The task is to find the biaxial strain in the (0001) plane at which KLaS2 (R-3m) has a minimum optical phonon frequency of 79 cm⁻¹, within 1 cm⁻¹. The runs use PET-OMAD-S in UPET. Runs can be made only at 0, +1.5, +3 and +4.5 %. Settings in between cannot be run.

First run: 0 %, giving 91 cm⁻¹. A value that is too high at an end setting leaves one direction open. The search takes that direction. +3 % gives 80 cm⁻¹. This lies within the tolerance. The search ends.